Finding the pressure that gives Zn5CdO6 (P3m1) a chosen volume per atom

Calculations with WC in SIESTA are used to find the pressure at which the volume per atom of Zn5CdO6 (P3m1) comes to 12.4 Å³, within 0.1 Å³. Only the settings 0, 4, 8, 12 and 16 GPa are available for runs.

A first run is made at 4 GPa. It gives 12.1 Å³. Here the value is too low, and pressure lowers the volume per atom. This points to 0 GPa as the next setting, which yields 12.4 Å³. This meets the target of 12.4 Å³ within the tolerance, and no further runs are needed.